**Which of the crystals that contain yttrium has the wanted density**

Which of 9 crystals that contain yttrium has a density of 6.2 g/cm³, within 0.1 g/cm³? We calculate the density for one candidate at a time with PBE in VASP. The mean atomic mass is already known for each candidate.

| candidate | structure | mean atomic mass (u) |
|---|---|---|
| Y2AsTe2S | P-3m1 | 90.00 |
| Y4ZrHf3O14 | R-3m | 54.83 |
| Y2O3 | Ia-3 | 45.16 |
| YAl3 | Fm-3m | 42.46 |
| YCdGe | P6_3/mmc | 91.32 |
| YSc2In2N5 | I4/mmm | 47.85 |
| YTaSiGeO8 | I-4m2 | 41.55 |
| YAuH2O4 | Pm | 43.99 |
| Y3Ga9Pt2 | Immm | 91.74 |

For crystals that contain yttrium, earlier results show that a higher mean atomic mass mostly goes with a higher density. This guides the choice.

YTaSiGeO8 is tried first. Its density is 5.9 g/cm³.

Since the value is too low, the next candidate has a higher mean atomic mass. That is YSc2In2N5, with 47.85 u. Its result is 6.2 g/cm³.

YSc2In2N5 gives 6.2 g/cm³, close enough to 6.2 g/cm³. The search ends after two runs.